**The mean nearest-neighbour distance of crystals that contain sulfur: a screening study**

Here the question is which of 11 crystals that contain sulfur reaches a mean nearest-neighbour distance of 2.3613 Å, give or take 0.0200 Å. The mean nearest-neighbour distance is computed for one candidate at a time, with optPBE-vdW in VASP 6.6.1.

For all candidates, the mean atomic mass is known in advance:

| candidate | mean atomic mass (u) |
|---|---|
| Ti5Se3S (Cm) | 56.48 |
| WS2 (P6_3/mmc) | 82.65 |
| Sn2PbS3 (P-3m1) | 90.13 |
| HgS (P3_221) | 116.33 |
| CrCo2S4 (P-42m) | 42.59 |
| Zr2TiSe4S2 (P-3m1) | 67.81 |
| In4Cu4Se5S3 (Imm2) | 75.28 |
| CrCoCuS4 (P222) | 43.25 |
| TaS2 (R3m) | 81.69 |
| NbS2 (CdI2 type) | 52.34 |
| SiS2 (Ibam) | 30.74 |

Among crystals that contain sulfur, a higher mean atomic mass has mostly gone with a larger mean nearest-neighbour distance in earlier results. This guides which candidate to try next.

1. Starting with Ti5Se3S, we obtain 2.5571 Å.
2. The result is too high. Going to a lower mean atomic mass leads us to SiS2 (mean atomic mass 30.74 u), with a result of 2.1549 Å.
3. A linear estimate from the last two results places the target near a mean atomic mass of 43.95 u. The nearest remaining candidate is CrCoCuS4 (43.25 u), which yields 2.1846 Å.
4. The value is too low. NbS2, whose mean atomic mass is higher at 52.34 u, comes next and gives 2.4949 Å.

The outcome of this search is negative. Based on the results in hand and on the rule that steered the choice of candidates, we expected the right crystal to have a mean atomic mass somewhere between 43.25 u and 52.34 u. The remaining candidates all lie outside that range, so no further run was set up. Of the crystals computed, NbS2 gave the nearest value, 2.4949 Å.